To find a density of 10.00 g/cm³, within 0.30 g/cm³, among 14 crystals of space group P3m1, we evaluate the candidates one at a time with SevenNet-l3i5 in SevenNet 0.13.0. For every candidate, the mean atomic mass is available beforehand and appears in the table below.

```
candidate,mean atomic mass (u)
Zn2CdO3,48.5
Li2BrCl,32.3
SiGe5,65.2
Co5Au4Sn3,119.9
SnGeSiC,57.9
MgZn2Cd3O6,49.0
Si11Sn,35.6
Al2Ga4P3N3,39.0
LaSc2AlO6,35.2
Si5Ge7,54.1
AlGa5Sb6,92.2
ZrHfTiN3,59.9
LaLuO3,72.4
HfTi3O8,37.5
```

The choice follows a trend from earlier results for crystals of space group P3m1: those with a higher mean atomic mass mostly have a higher density.

For the first candidate, Si5Ge7, the calculation gives 4.02 g/cm³. To raise the result, the next candidate is Co5Au4Sn3, whose mean atomic mass of 119.9 u is higher. It gives 12.10 g/cm³. A linear estimate calls for a mean atomic mass of about 102.8 u. The nearest candidate still untried is AlGa5Sb6, at 92.2 u, and its result is 5.12 g/cm³. After three runs, the search ends without a match. The results so far and the guiding rule place the wanted crystal at a mean atomic mass between 92.2 u and 119.9 u, yet none of the untried candidates falls in that range. The closest result belongs to Co5Au4Sn3, at 12.10 g/cm³.